Out of 14 crystals of space group I4/mmm, the goal is one with a maximum zone-centre phonon frequency without LO shift of 602.8 cm⁻¹, within 30.0 cm⁻¹. Candidates are calculated one after another with CHGNet 0.3.0 in the chgnet package. Here are the mean nearest-neighbour distances of the candidates, taken from calculations done before:

| candidate | mean nearest-neighbour distance (Å) |
|---|---|
| La2CoO4 | 2.2323 |
| K2La2Sn3O10 | 2.1696 |
| BaRu2As2 | 2.6547 |
| K2La2Hf3O10 | 2.1675 |
| K2La2V3O10 | 2.0675 |
| Bi2SeO2 | 2.5375 |
| Sr2SnO4 | 2.1647 |
| Sr2TiO4 | 2.1298 |
| MnAu2 | 2.8071 |
| Sc4AlN5 | 2.1249 |
| LaCo2B2 | 2.2074 |
| Bi2TeO2 | 2.5805 |
| MoGe2 | 2.6654 |
| SrC2 | 1.7750 |

For crystals of space group I4/mmm, previous results suggest that the mean nearest-neighbour distance and the maximum zone-centre phonon frequency without LO shift tend to move in opposite directions. So a candidate with a larger mean nearest-neighbour distance is likely to have a lower maximum zone-centre phonon frequency without LO shift. I started with LaCo2B2, which gives 543.4 cm⁻¹. The result is below the target, so I moved to a crystal with a smaller mean nearest-neighbour distance, namely Sr2SnO4 (2.1647 Å). That gives 613.0 cm⁻¹. So this crystal is the one, found after two runs.